## Choosing the strain along [110] under uniaxial stress at which Al2AsP (P-4m2) attains a required band gap

For Al2AsP (P-4m2), which strain along [110] under uniaxial stress gives a band gap of 1.343 eV, within 0.005 eV? We answer this with calculations in PySCF, using PBE+D3(BJ). The geometries were not relaxed with the method used here but beforehand with PBE. The choice of settings is limited to -1.5, -1, -0.5 and 0 %, and no further values can be calculated.

Starting at −1.5 %, we obtain 1.307 eV. With the first run already at an end of the range and its value too low, there was just one direction left to go. Moving that way to −0.5 % gave 1.372 eV.

A straight line through the last two runs reaches the target at about −0.95 %. The nearest available setting is −1 %, which gives 1.340 eV. The value lies inside the tolerance, so the search finishes with three runs.